We now ask at which biaxial strain in the (001) plane the refractive index of KSbS2 (C2/c) reaches 2.47, to within 0.01, and we answer this with calculations using PBEsol in VASP. The only settings at which we can run the calculation are -2, -1, 0, +1 and +2 %.

Starting at 0 %, we obtain 2.43. Since the result is too low and one point does not reveal the direction, we try -2 % next and obtain 2.51.

Fitting a straight line to the last two points, we expect the target at about -1.0 %, so the next run is at -1 %, the nearest available setting. It yields 2.47. The result therefore lies close enough to the target of 2.47, and we stop after three runs.